The task is to find the strain along [111] under uniaxial stress at which Na2O (antifluorite) has a transverse strain of -0.6 %, allowing a deviation of 0.1 %. To do so, we perform calculations with PBE in VASP. Only the settings -2.4, -1.2, +1.2 and +2.4 % are available for the calculations.

The first run, at +1.2 %, gives -0.3 %.
The value so far is too high. We know that a crystal that is stretched in one direction usually shrinks across it, so the next setting to try is +2.4 %. It gives -0.6 %.
This is within the tolerance of the target, so the search ends here after two runs.